## Searching crystals that contain niobium for a chosen effective electron mass

The task: find, among 10 crystals that contain niobium, a crystal whose effective electron mass is 1.51 mₑ, within 0.05 mₑ. Each candidate gets its own PBEsol calculation in GPAW. The calculations start from crystal structures that PBE has already relaxed.

The table lists the minimum direct gap of every candidate, taken from earlier calculations.

| candidate | structure | minimum direct gap (eV) |
|---|---|---|
| Li2NbPS6 | R3 | 1.1 |
| BaNb2Bi2O11 | R-3m | 0.7 |
| ScNbSi2O8 | I-4m2 | 3.0 |
| CsLiNb2O6 | R3m | 3.0 |
| NaLiTaNbO6 | R3 | 3.2 |
| NaLiNb2O6 | R3 | 3.2 |
| Li2TaNbO6 | R-3 | 2.9 |
| NbAlSi2O8 | I-4m2 | 3.4 |
| NaLiNbSbS6 | R3 | 0.5 |
| Li2TaNbS6 | R3 | 0.8 |

Earlier results for crystals that contain niobium show that those with a larger minimum direct gap mostly have a larger effective electron mass. We use this to guide the choice.

We begin the search with Li2NbPS6 and obtain 1.33 mₑ. Since the value lies below the target, we move to a larger minimum direct gap and take Li2TaNbO6, at 2.9 eV. It yields 0.61 mₑ. The value for Li2TaNbO6 departs from the target, against expectation. We keep in mind that the minimum direct gap is only a guide, and go on. We need a higher value, so we choose NbAlSi2O8, with a larger minimum direct gap of 3.4 eV. Its result is 1.47 mₑ. The result lies within the tolerance of the target, which makes this the crystal we seek.